To identify which of 13 crystals of space group P3m1 that contain germanium reaches a maximum zone-centre phonon frequency without LO shift of 335.83 cm⁻¹ within 20.00 cm⁻¹, the maximum zone-centre phonon frequency without LO shift is calculated candidate by candidate with MACE-MPA-0 as implemented in MACE 0.3.16. Values of the mean nearest-neighbour distance are available from earlier calculations for all candidates and are collected in the table below.

| candidate | mean nearest-neighbour distance (Å) |
|---|---|
| GeC | 2.0013 |
| TiCo6Si3Ge3 | 2.3917 |
| AgAuPd2Ge2 | 2.6281 |
| NbGaGeC | 2.2143 |
| Al7Si7Ge2 | 2.4384 |
| Hf2Si6GeC7 | 1.9574 |
| Zn3GeO4 | 2.0112 |
| SiGe11 | 2.4576 |
| NbSi3Ge2C2 | 2.1210 |
| TaGeSnC | 2.2900 |
| TiPd6Si3Ge3 | 2.5271 |
| SiGe5 | 2.4407 |
| HfSi2GeS8 | 2.1706 |

Earlier results for crystals of space group P3m1 that contain germanium show that those with a larger mean nearest-neighbour distance mostly have a lower maximum zone-centre phonon frequency without LO shift. This trend was used to guide the choice of candidates.

1. Calculation of HfSi2GeS8 as the first candidate yields 488.94 cm⁻¹.
2. The result lies above the target. Accordingly, TiCo6Si3Ge3, whose mean nearest-neighbour distance of 2.3917 Å is larger, is calculated next and gives 414.74 cm⁻¹.
3. A linear estimate from the two most recent results suggests a mean nearest-neighbour distance of roughly 2.6268 Å. The closest candidate left is AgAuPd2Ge2, at 2.6281 Å, which yields 165.37 cm⁻¹.
4. Linear estimation based on the previous two results points to a mean nearest-neighbour distance of about 2.4665 Å. Accordingly, SiGe11, with 2.4576 Å, is calculated next, giving 344.83 cm⁻¹.

The target of 335.83 cm⁻¹ is reached within the tolerance, and the search was completed after four runs with this crystal.